**Adjustment of biaxial strain in the (0001) plane to reach a target minimum direct gap in LiTa2AgO6 (R3)**

To establish the biaxial strain in the (0001) plane that gives LiTa2AgO6 (R3) a minimum direct gap of 2.33 eV, within 0.01 eV, a series of PBE calculations is run in VASP 6.6.1. Calculations are available only at -3, -2, -1 and 0 %.

Starting at -2 %, the calculation gives 2.29 eV. The value is too low, and one run alone does not indicate the direction of change. A second run at -3 % is therefore made, giving 2.25 eV. A linear estimate from the last two runs places the target at about -1.0 %. The run is made at -1 %, the nearest available setting, and gives 2.33 eV. This is within the tolerance of the target, and the search ends here.